To identify which of 12 crystals that contain germanium reaches a minimum direct gap of 0.86 eV within 0.10 eV, the minimum direct gap is calculated candidate by candidate with PBE as implemented in the unnamed code.

For each candidate, the mean nearest-neighbour distance obtained in earlier calculations is given in the table below.

<table>
<tr><th>candidate</th><th>structure</th><th>mean nearest-neighbour distance (Å)</th></tr>
<tr><td>Si9Ge5</td><td>R3m</td><td>2.391</td></tr>
<tr><td>GeSnO3</td><td>R32</td><td>2.035</td></tr>
<tr><td>Mg2TiGeO6</td><td>R3</td><td>1.917</td></tr>
<tr><td>Sc2Ge3Te3Se3</td><td>C2/m</td><td>2.787</td></tr>
<tr><td>Si9Ge</td><td>R3m</td><td>2.371</td></tr>
<tr><td>ZrHf2GeO8</td><td>R3m</td><td>2.140</td></tr>
<tr><td>GeO2</td><td>P3_121</td><td>1.767</td></tr>
<tr><td>GePN3</td><td>Amm2</td><td>1.696</td></tr>
<tr><td>Si4Ge5Sn</td><td>I-4m2</td><td>2.458</td></tr>
<tr><td>SrGeO3</td><td>R32</td><td>2.053</td></tr>
<tr><td>Ge3N4</td><td>Fd-3m</td><td>1.945</td></tr>
<tr><td>HfGe5N8</td><td>Pm</td><td>1.868</td></tr>
</table>

Among crystals that contain germanium, a larger mean nearest-neighbour distance has been found in earlier results to go mostly with a smaller minimum direct gap, and the selection was guided accordingly. For Mg2TiGeO6, the first crystal calculated, the minimum direct gap comes out as 3.24 eV. To lower the result, a crystal with a larger mean nearest-neighbour distance is selected: Sc2Ge3Te3Se3 (2.787 Å). Its calculation yields 0.58 eV. The result lies below the target. Accordingly, Si4Ge5Sn, whose mean nearest-neighbour distance of 2.458 Å is smaller, is calculated next and gives 0.28 eV. The result for Si4Ge5Sn moved away from the target, contrary to the rule of thumb, so the mean nearest-neighbour distance alone does not decide the outcome. The search is nevertheless continued. To raise the result, a crystal with a smaller mean nearest-neighbour distance is selected: Si9Ge (2.371 Å). Its calculation yields 1.33 eV. A straight line through the last two results places the target at a mean nearest-neighbour distance of about 2.410 Å. Of the remaining candidates, Si9Ge5 comes nearest (2.391 Å) and gives 0.82 eV. This crystal meets the target within the tolerance and is thus the one being looked for.